Finding a set substitution energy among bismuth-doped crystals that contain tin

Search over 12 bismuth-doped crystals that contain tin for a substitution energy of 0.73 eV, within 0.07 eV. Method: PET-OMAD-S. Program: UPET. One candidate per run. Distance to the site's neighbours for each candidate, from earlier calculations:

| candidate | crystal structure | defect | mean distance to neighbours (Å) |
|---|---|---|---|
| SiGe2Sn | P3m1 | Bi-doped, cell of 36 atoms | 2.6892 |
| Si3Ge6Sn | R3m | Bi-doped, cell of 30 atoms | 2.7211 |
| SnPb3O6 | R-3 | Bi-doped, cell of 40 atoms | 2.1451 |
| Sn4Pb2Se3S3 | Pm | Bi-doped, cell of 24 atoms | 3.0671 |
| SnPb3Te4 | R3m | Bi-doped, cell of 32 atoms | 3.1917 |
| SnPbTeS | R3m | Bi-doped, cell of 28 atoms | 2.9911 |
| SnSeS | I4_1md | Bi-doped, cell of 24 atoms | 2.8151 |
| SnPbTeSe | R3m | Bi-doped, cell of 28 atoms | 3.1254 |
| Ba2TaSnO6 | P4/mmm | Bi-doped, cell of 40 atoms | 2.2686 |
| Ti2Sn | P6_3/mmc | Bi-doped, cell of 36 atoms | 2.9338 |
| Si7Ge3Sn2 | P3m1 | Bi-doped, cell of 36 atoms | 2.6519 |
| ZnSnAs2 | P-4m2 | Bi-doped, cell of 32 atoms | 2.8201 |

For bismuth-doped crystals that contain tin, earlier results indicate that the substitution energy is mostly lower where the distance to the site's neighbours is larger. The search uses this to decide which candidate to try.

1. Bi-doped SnPbTeS is calculated first. It gives 0.38 eV.
2. That is too low. So the next candidate has a smaller distance to the site's neighbours: Bi-doped ZnSnAs2, with 2.8201 Å. It gives 1.77 eV.
3. A straight line through the last two results puts the target at a distance to the site's neighbours of about 2.9480 Å. Of the candidates left, Bi-doped Ti2Sn comes nearest, with 2.9338 Å. It gives 0.74 eV.

That matches 0.73 eV. Search done after three runs.